We ask at which pressure the mean nearest-neighbour distance of Al (fcc) reaches 2.78 Å, within 0.01 Å, and answer with AM05 calculations in SIESTA. Runs are available at 0, 4, 8 and 16 GPa and at no other setting, so the answer must be one of these.

The first run, at 0 GPa, gives 2.82 Å.

The last value is too high, and pressure usually brings the atoms closer together. So we step to 8 GPa, where the calculation returns 2.75 Å.

If we draw a straight line through the last two results, it hits the target near 4.6 GPa. At 4 GPa, the nearest setting, we obtain 2.78 Å.

We are now within the tolerance, so no further run is needed. The search takes three runs in total.

We now collect the runs above in one table, keeping the order in which they ran.

```
pressure (GPa)  mean nearest-neighbour distance (Å)
0                                              2.82
8                                              2.75
4                                              2.78
```